Screening crystals that contain fluorine for a target refractive index

Among 17 crystals that contain fluorine, a crystal with a refractive index of 1.67, within 0.05, was sought. Candidates were calculated one after another with PBEsol in Quantum ESPRESSO 7.5.

Values of the band gap for all candidates came from earlier calculations and are shown below.

```json
[
  {"candidate": "CsKH2F4 (I422)", "band gap (eV)": 6.51},
  {"candidate": "BaLiTeF (P4/nmm)", "band gap (eV)": 2.53},
  {"candidate": "Ag2PtF6 (P-3m1)", "band gap (eV)": 1.73},
  {"candidate": "Ba3CdF8 (Pm-3m)", "band gap (eV)": 4.56},
  {"candidate": "KSrCO3F (P-6m2)", "band gap (eV)": 4.21},
  {"candidate": "BaAgTeF (P4/nmm)", "band gap (eV)": 1.54},
  {"candidate": "CsRbZrF6 (P3m1)", "band gap (eV)": 7.03},
  {"candidate": "Rb4BrF3 (Pm-3m)", "band gap (eV)": 4.77},
  {"candidate": "SrPbF4 (P4/mmm)", "band gap (eV)": 4.15},
  {"candidate": "AlF3 (R-3c)", "band gap (eV)": 7.68},
  {"candidate": "CsLi3F4 (Pm-3m)", "band gap (eV)": 3.32},
  {"candidate": "LaSeF (P6_3/mmc)", "band gap (eV)": 1.57},
  {"candidate": "SrMgF4 (R-3m)", "band gap (eV)": 5.83},
  {"candidate": "ScF3 (ReO3 type)", "band gap (eV)": 6.30},
  {"candidate": "Li3Cl2F (I4/mmm)", "band gap (eV)": 6.02},
  {"candidate": "Sr2ClF3 (Pn-3m)", "band gap (eV)": 5.83},
  {"candidate": "SrCaNF (R3m)", "band gap (eV)": 1.83}
]
```

Among crystals that contain fluorine, earlier results had shown that a larger band gap was mostly accompanied by a lower refractive index. I used this to choose the next candidate.

For the first candidate, LaSeF, the calculation gave a refractive index of 2.56. Since the result was too high, the next candidate was chosen with a larger band gap. This was ScF3 (6.30 eV), which gave 1.50. The result was too low. A candidate with a smaller band gap was therefore chosen, SrMgF4 at 5.83 eV, and it gave 1.51. Since the result was too low, the next candidate was chosen with a smaller band gap. This was Rb4BrF3 (4.77 eV), which gave 1.49. The result for Rb4BrF3 moved away from the target, against the rule of thumb, which showed that the band gap was not all that mattered. The search was continued. Since the result was too low, the next candidate was chosen with a smaller band gap. This was SrPbF4 (4.15 eV), which gave 1.68. This was the crystal that had been sought, and the search ended there.